For Ba3SrCu4O8 (Cm), I searched for the biaxial strain in the (010) plane that brings the density to 5.420 g/cm³ ± 0.010 g/cm³. All runs used optPBE-vdW in VASP 6.6.1. Calculations can be carried out at 0, +1, +2 and +3 % and at no other setting.

I started at 0 % and obtained 5.559 g/cm³.

The last value was too high. Because stretching a crystal usually lowers its density, I chose +2 % for the next run, and it gave 5.419 g/cm³.

The result lies within the tolerance of the target, so no further runs are needed.